**Which biaxial strain in the (100) plane gives Ni3Sn2Sb2 (C2/m) the wanted density**

This entry records a search over biaxial strain in the (100) plane for Ni3Sn2Sb2 (C2/m). The target is a density of 8.94 g/cm³, within 0.02 g/cm³, and each run is a PBEsol calculation in VASP 6.6.1. The available runs cover -2, -1, 0, +1 and +2 % and nothing in between.

The run at 0 % comes out at 8.77 g/cm³. With the value too low, I used what is known from physics: stretching a crystal usually lowers its density. That pointed me to −1 %, and the run gave 8.85 g/cm³.

A straight line through the last two runs reaches the target at about −2.1 %. The nearest setting available is −2 %, which gives 8.93 g/cm³. This result meets the target within the tolerance, and three runs were enough.

Each run discussed in this entry appears in the following table, in the order it was made.

| strain (%) | density (g/cm³) |
|---|---|
| 0 | 8.77 |
| −1 | 8.85 |
| −2 | 8.93 |